Selection from crystals that contain scandium by Drude plasma energy

Which of 14 crystals that contain scandium has a Drude plasma energy of 3.154 eV within 0.100 eV? To answer this, the Drude plasma energy was calculated candidate by candidate using PBEsol in VASP.

Values of the volume per atom from earlier calculations are collected below for all candidates.

| candidate | structure | volume per atom (Å³) |
|---|---|---|
| ScAl3 | Cu3Au type | 16.9 |
| LaSc2S3 | Immm | 19.6 |
| ScAl3Ni2 | P-3m1 | 14.3 |
| ScSe | NiAs type | 19.9 |
| ScBi | rock salt | 26.2 |
| Sc2TiRu3 | P-3m1 | 15.2 |
| ScAuGe | P6_3mc | 18.2 |
| ScAg | CsCl type | 19.4 |
| ScAs | rock salt | 19.9 |
| ScTe | NiAs type | 24.6 |
| ScPt | CsCl type | 17.4 |
| ScSi2 | Cmcm | 16.2 |
| ScMn2S3 | Immm | 16.5 |
| Sc4O | Pm-3m | 18.1 |

For crystals that contain scandium, earlier results indicate that the Drude plasma energy tends to be lower when the volume per atom is larger. This was used to select the next candidate. The first candidate is ScSe, with a Drude plasma energy of 3.672 eV. Too high. Moving to a larger volume per atom, the next candidate is ScTe (24.6 Å³), which yields 3.217 eV. This crystal meets the criterion, and the search stops here.